For Si3GeC4 (Pmm2), the pressure was sought at which the lattice parameter a equalled 2.594 Å to within 0.001 Å. The runs used rev-vdW-DF2 in VASP. The workflow allowed runs at 0, 1, 2 and 4 GPa and at no other settings.

Starting at 0 GPa, the calculated value was 2.605 Å. The run left the value too high. As pressure usually shortens the lattice parameters, the setting was moved to 2 GPa, and the result was 2.594 Å. With the result within the tolerance around the target of 2.594 Å, the search was complete after two runs.